# Which pressure gives the target density of states near the Fermi level for FeCoPt (Imm2)

The question was at which pressure the density of states near the Fermi level of FeCoPt (Imm2) reached 1.38 states/eV per atom, within 0.01 states/eV per atom. I answered it with calculations using LDA in FLEUR. The structures were not relaxed in these runs, as that had already been done with PBEsol. The set of settings open to calculation was 0, 2, 4 and 6 GPa, and nothing else.

The starting point was 2 GPa, and the run there gave 1.42 states/eV per atom.

The value was above the target, but a single run gave no direction, so I tried 0 GPa as well. That gave 1.38 states/eV per atom. That matched the target of 1.38 states/eV per atom within the tolerance, so I stopped.